This report tracks a search for the biaxial strain in its plane that brings the maximum zone-centre phonon frequency without LO shift of GeSe (single layer) to 234 cm⁻¹ within 1 cm⁻¹, using PBEsol in GPAW 26.7.0. Runs are possible only at -1.5, 0, +1.5 and +3 %.

Run 1 at 0 % gives 239 cm⁻¹. This is too high, and one run does not show which way to go, so a second run follows at +3 %. It gives 246 cm⁻¹. A straight line through the last two runs reaches the target at about -2.1 %. The nearest available setting, -1.5 %, gives 234 cm⁻¹. This is within tolerance of the target, so the search ends.